At which pressure does HfSiO4 (P-42_1m) reach a density of 7.61 g/cm³, within 0.01 g/cm³? Runs with PET-MAD-S 1.6 in UPET 0.3.1 answer this. Runs are possible only at 0, 2.5, 5 and 10 GPa.

First run at 0 GPa gives 7.46 g/cm³. As pressure raises the density, a value that is too low calls for a step toward 2.5 GPa. That run gives 7.54 g/cm³. Straight-line estimate: 4.7 GPa. Next run at 5 GPa, the nearest available, returns 7.61 g/cm³. Close enough to the target of 7.61 g/cm³. Search finished.